Runs with PBEsol in Quantum ESPRESSO are to find the biaxial strain in the (001) plane at which the phonon-limited electron mobility at 300 K normal to the strained plane of Na2S (antifluorite) is 94.1 cm²/(V s), within 0.8 cm²/(V s). The mobility also draws on other calculations: HSE06 bands from VASP, and GGA electron–phonon couplings from Quantum ESPRESSO. Runs are possible only at -2, -1, 0, +1 and +2 %.

Beginning at -1 %: 89.1 cm²/(V s).

Too low, and the direction is not yet known, so a second run at 0 %: 85.5 cm²/(V s).

By a linear estimate the target lies at about -2.4 %. Next run at -2 %, the nearest setting: 94.1 cm²/(V s).

The target of 94.1 cm²/(V s) is met within tolerance, so the search stops here.